### Screening of crystals that contain gallium for a target band gap on the k-point mesh

This section describes a search among 15 crystals that contain gallium for a band gap on the k-point mesh of 1.54 eV (tolerance 0.06 eV). Candidates were calculated sequentially with PBE+U in VASP 6.6.1. A gap below 0.1 eV counts as zero.

Each candidate's formation energy is already known from earlier calculations, and the values are tabulated as follows.

```
candidate	formation energy (eV/atom)
GaNiCuF6 (P321)	-2.29
EuAl4Ga2Pt6 (Immm)	-0.81
VMn3Ga2O8 (C2/m)	-2.18
Gd5Ga2P (Amm2)	-0.66
Mn2Ga4O9 (Pbam)	-1.99
Eu2GaOs5Si8 (I4/mmm)	-0.16
Gd2Ga3Ru (P6_3/mmc)	-0.59
AlGaCo2O5 (P6_3/mmc)	-2.04
GaNi2OsO6 (P2_1/c)	-1.43
Gd2Ga8Fe (P4/mmm)	-0.42
EuGa2P2 (P2/m)	-0.68
Ga2NiO4 (Imma)	-2.01
BaCr2Ga2O7 (C2/c)	-2.32
NdEu2GaCo3 (Cmcm)	-0.09
Ba2GaFeO5 (Ima2)	-2.51
```

Previous results for crystals that contain gallium show a general tendency for the band gap on the k-point mesh to be smaller when the formation energy is higher, and candidates were chosen with this in mind. We began with NdEu2GaCo3, obtaining a band gap on the k-point mesh of 0.00 eV. The value lies below the target. The next candidate, Ga2NiO4, has a lower formation energy of -2.01 eV/atom and yields 1.54 eV. This crystal meets the requirement, and no further candidates were examined.